## Pressure as a means of setting the lattice parameter c of Ti8Mo4CN3 (P-3m1)

Using the unnamed code at the PBEsol level, we search for the pressure at which the lattice parameter c of Ti8Mo4CN3 (P-3m1) equals 28.08 Å within 0.04 Å. In the present work, only the settings 0, 4, 8, 12 and 16 GPa were accessible to calculation.

The search starts at 0 GPa and returns 28.31 Å. The value obtained so far is too high. Since pressure usually shortens the lattice parameters, the next run used 8 GPa, which gave 27.92 Å. A linear estimate based on the last two runs places the target near 4.7 GPa. The closest available setting is 4 GPa, which yields 28.11 Å. This value lies within the tolerance, and the search therefore ends after three runs.